# Matching a target electron affinity among films that contain aluminium

Which of 12 films that contain aluminium had an electron affinity of 4.674 eV, to within 0.090 eV, was determined by calculating one candidate at a time with LDA in GPAW 26.7.0. Structural relaxation had been carried out earlier with a different method, PBEsol.

Before the search, the band gap of each candidate was known from earlier calculations. The values were these.

| candidate | crystal structure | film | band gap (eV) |
|---|---|---|---|
| TaAlO4(100) | C2/m | 11.6 Å | 3.71 |
| Y2Al3Ga5N10(11-20) | – | 8 Å, Y at the surface | 1.79 |
| Al2BSbAs2(100) | Imm2 | 3.9 Å | 1.60 |
| AlGaO3(100) | C2/m | 17.7 Å | 3.13 |
| Al2O3(0001) | R-3c | 10.8 Å | 4.93 |
| AlIn4As2P3(010) | Cm | 4.2 Å | 1.71 |
| GaAlAs2(110) | Pmn2_1 | 3.6 Å | 0.29 |
| ScAlN2(010) | Pmmn | 4.4 Å | 1.41 |
| InAlN2(110) | I-42d | 8.3 Å | 0.91 |
| Al3InAs4(010) | Cm | 8.2 Å | 1.13 |
| AlIn2P3(010) | Cc | 18.2 Å | 1.11 |
| AlInSbAs(11-20) | P3m1 | 8.6 Å | 1.15 |

The choice of candidates followed earlier results for films that contain aluminium, in which a larger band gap mostly came with a smaller electron affinity.

1. Calculation began with AlGaO3(100), whose electron affinity came out at 4.420 eV.
2. The value lay below the target. Y2Al3Ga5N10(11-20), with a smaller band gap of 1.79 eV, was calculated next and gave 2.289 eV.
3. Y2Al3Ga5N10(11-20) did not follow the expected trend. Its result lay further from the target, showing that more than the band gap mattered, and the search continued from there. Since the value was below the target, the search moved to a smaller band gap with GaAlAs2(110), at 0.29 eV, which gave 4.743 eV.

The result matched the target of 4.674 eV within the tolerance, so this crystal was the one sought.